# Search among crystals of four elements for a set band gap

Among 8 crystals of four elements, one with a band gap of 3.101 eV (tolerance 0.100 eV) is sought. The band gap is calculated candidate by candidate using LDA in GPAW 26.7.0. Previously calculated values of the formation energy are as follows for each candidate.

```
candidate,formation energy (eV/atom)
Zn2CdTe2Se (I-4m2),-0.4392
MgZn2CdO4 (Pmm2),-1.8595
ZrHfTi2N4 (P2/m),-2.1212
Ca2TiSnO6 (P4/mmm),-2.9434
VCu3SeS3 (R3m),-0.6434
RbLiPb2Cl6 (P4/mmm),-1.3780
Mg2TiSnO6 (Pmm2),-2.5417
WMoSi2C4 (P3m1),0.2918
```

The choice is guided by earlier results for crystals of four elements: in these, the band gap is mostly smaller where the formation energy is higher.

The first candidate is WMoSi2C4, with a band gap of 0.000 eV.

The result falls short of the target, so a crystal with a lower formation energy is needed. Mg2TiSnO6, with −2.5417 eV/atom, gives 2.414 eV.

As the result is too low, the search moves to a lower formation energy, choosing Ca2TiSnO6 (−2.9434 eV/atom). This gives 3.057 eV.

The search is complete after three runs, as this is the crystal sought.